Goal: among 10 point defects in crystals that contain phosphorus, find one with a maximum gap near the Fermi level of 0.940 eV within 0.050 eV. Each candidate is calculated in turn with PBEsol using CP2K. From earlier calculations, each candidate has a known distance to the site's neighbours:

```json
[
  {"candidate": "AlIn2AsP2", "crystal structure": "P3m1", "defect": "Te-doped, cell of 24 atoms", "mean distance to neighbours (Å)": 2.844},
  {"candidate": "AlInAsP", "crystal structure": "Pmm2", "defect": "Zn-doped, cell of 24 atoms", "mean distance to neighbours (Å)": 2.402},
  {"candidate": "Y2CdP2Br2", "crystal structure": "R3m", "defect": "25% Se", "mean distance to neighbours (Å)": 2.844},
  {"candidate": "InP", "crystal structure": "zinc blende", "defect": "Lu-doped, cell of 32 atoms", "mean distance to neighbours (Å)": 2.624},
  {"candidate": "CdHgPI", "crystal structure": "Pmm2", "defect": "12.5% Al", "mean distance to neighbours (Å)": 2.350},
  {"candidate": "Al3Ga3PN5", "crystal structure": "P1", "defect": "20% S", "mean distance to neighbours (Å)": 2.369},
  {"candidate": "AlP", "crystal structure": "zinc blende", "defect": "Cl-doped, cell of 54 atoms", "mean distance to neighbours (Å)": 2.643},
  {"candidate": "Al2AsP", "crystal structure": "P-4m2", "defect": "Te-doped, cell of 32 atoms", "mean distance to neighbours (Å)": 2.705},
  {"candidate": "Al4Sb3P", "crystal structure": "Cm", "defect": "8.33% Te", "mean distance to neighbours (Å)": 2.764},
  {"candidate": "AlIn3P4", "crystal structure": "P-43m", "defect": "Si-doped, cell of 32 atoms", "mean distance to neighbours (Å)": 2.315}
]
```

The choice is guided by earlier results for point defects in crystals that contain phosphorus: where the distance to the site's neighbours is larger, the maximum gap near the Fermi level is mostly smaller. With Zn-doped AlInAsP as the starting point, the result is 0.613 eV. With the value too low, CdHgPI with 12.5% Al is tried next for its smaller distance to the site's neighbours of 2.350 Å. Result: 0.843 eV. Drawing a straight line through the last two points suggests a distance to the site's neighbours of roughly 2.328 Å, so Si-doped AlIn3P4 (2.315 Å) is next. It gives 0.971 eV. This is the crystal that was looked for. It meets 0.940 eV, and the search needed three runs.